Looking for the biaxial strain in the (001) plane that puts the density of Ta (bcc) at 15.98 g/cm³ to within 0.01 g/cm³, using RPBE calculations in SIESTA. The available settings are limited to 0, +0.5, +1 and +1.5 %, and the answer must be sought among these.

At 0 % the first run comes out at 16.15 g/cm³. +1 % is the next setting to try, since the current value is too high and stretching a crystal usually lowers its density. It comes out at 16.04 g/cm³. Going by a linear estimate, about +1.55 %. The nearest setting is +1.5 %, giving 15.98 g/cm³. That is within the tolerance, so the search stops here after three runs.